The aim is to find, among 12 nickel-doped crystals, one with a change in volume per atom of 0.52 % (tolerance 0.07 %). Each candidate is calculated in turn with PET-OMat-S in UPET.

Each candidate already has a calculated distance to the site's neighbours from earlier work. These are the values:

```
candidate  crystal structure                      defect  mean distance to neighbours (Å)
YCo2Ge2               I4/mmm  Ni-doped, cell of 25 atoms                            2.362
RuB2                    Pmmn  Ni-doped, cell of 24 atoms                            2.159
ZnGa2O4               spinel  Ni-doped, cell of 28 atoms                            2.000
AlPd                   P2_13  Ni-doped, cell of 32 atoms                            2.763
Co2B                  I4/mcm  Ni-doped, cell of 24 atoms                            2.463
Fe6PdPt               P4/mmm  Ni-doped, cell of 32 atoms                            2.571
CrW2MoN4               P-3m1  Ni-doped, cell of 32 atoms                            2.162
MgZn2O3                 P3m1  Ni-doped, cell of 36 atoms                            1.996
TaAlCoRu                P4mm  Ni-doped, cell of 32 atoms                            2.815
GeO2                P4_12_12  Ni-doped, cell of 24 atoms                            1.814
TaIrSi                  Pnma  Ni-doped, cell of 24 atoms                            2.367
LaAlO3                  R-3c  Ni-doped, cell of 70 atoms                            2.032
```

Previous results for nickel-doped crystals say that a larger distance to the site's neighbours mostly means a smaller change in volume per atom, at least within this group. The search relies on that. The first run, for Ni-doped MgZn2O3, gives -0.16 %. Since the value is too low, a smaller distance to the site's neighbours is needed. Ni-doped GeO2, with 1.814 Å, gives 0.52 %. This crystal meets the target within the tolerance. Total: two runs.